**Searching crystals that contain selenium for a target minimum direct gap**

We search 10 crystals that contain selenium for one with a minimum direct gap of 0.388 eV, within 0.050 eV, and calculate each candidate in turn with PBE+D3 in CP2K 2026.2. The crystal structures used here are relaxed beforehand with PBEsol.

The following table gives the mean atomic mass, known in advance, for each candidate.

| candidate | structure | mean atomic mass (u) |
|---|---|---|
| Sn2SeS3 | Ima2 | 69 |
| Zn2SeS | P3m1 | 60 |
| NaLiAl2Se4 | C222_1 | 50 |
| Zn2Cd4Se3S3 | P3m1 | 76 |
| SnSe2 | Fd-3m | 92 |
| ZnHgSeS | R3m | 94 |
| LaBiSe2O | P4/nmm | 104 |
| Zn2Cd2TeSe3 | Cm | 90 |
| NaLiIn2Se4 | C222_1 | 72 |
| Mg2Zn2Te3Se | Pm | 80 |

We choose candidates using a trend from earlier results for crystals that contain selenium: where the mean atomic mass is higher, the minimum direct gap is mostly smaller.

We start with Mg2Zn2Te3Se, which gives 0.836 eV.

Since the value is too high, we try Zn2Cd2TeSe3, which has a higher mean atomic mass (90 u). It gives 0.384 eV.

That makes this crystal the one we want, and we stop here.